Which of 13 crystals of space group P2/m that contain oxygen has a Debye temperature of 447.7 K, to within 10.0 K? To answer this, candidates are calculated one after another with MACE-MPA-0 in MACE. The candidates are listed below together with their mean atomic mass, which is known beforehand.

```
candidate   mean atomic mass (u)
NaLiCo2O4                     26
Li2GaInO4                     33
Li4FeCuO4                     21
AlIn3Cu4O8                    47
Ba4SnPbO8                     72
Cu2PdPtO4                     62
BaSrSb4O12                    50
AlGaCu2O4                     36
Ca4SnPbO8                     44
SiGeSn2O8                     39
BaSrAs4O12                    40
NaLiIr2O4                     60
BaSrBi4O12                    70
```

Among crystals of space group P2/m that contain oxygen, a higher mean atomic mass has in earlier results mostly gone with a lower Debye temperature, and the selection is guided accordingly. The first candidate is Li2GaInO4, with a calculated Debye temperature of 507.3 K. The value is above the target. A higher mean atomic mass is therefore sought, and BaSrAs4O12 (40 u) is calculated next, giving 455.1 K. This crystal therefore meets the target of 447.7 K, and the search concludes after two runs.